### Tuning the mean nearest-neighbour distance of Al3InAs2P2 (Pmm2) through the biaxial strain in the (010) plane

Our task concerns Al3InAs2P2 (Pmm2). We look for the biaxial strain in the (010) plane at which its mean nearest-neighbour distance is 2.425 Å, within 0.002 Å. The calculations use GFN1-xTB and run in tblite. Only the following settings can be chosen for a run: -1.5, 0, +1.5 and +3 %.

Our starting point is −1.5 %. There the calculation gives 2.400 Å. The current value is too low. Here the physics helps, since stretching a crystal usually moves its atoms apart. The next setting is therefore +1.5 %. It gives 2.426 Å. This value lies within the tolerance. The search ends after two runs.